Target: lattice parameter a of Ti5Se4 (I4/m) equal to 9.46 Å, within 0.01 Å. The pressure needed is found from r2SCAN calculations in the unnamed code. No settings other than 0, 2.5, 5 and 7.5 GPa can be run.

Run 1, at 0 GPa: 9.68 Å.
The value so far is too high. Since pressure usually shortens the lattice parameters, the next setting was taken on the side this indicates: 2.5 GPa, which gave 9.60 Å.
The linear estimate is about 6.9 GPa. Nearest setting: 7.5 GPa. Result: 9.46 Å.
This meets the target of 9.46 Å within the tolerance. No further runs were made.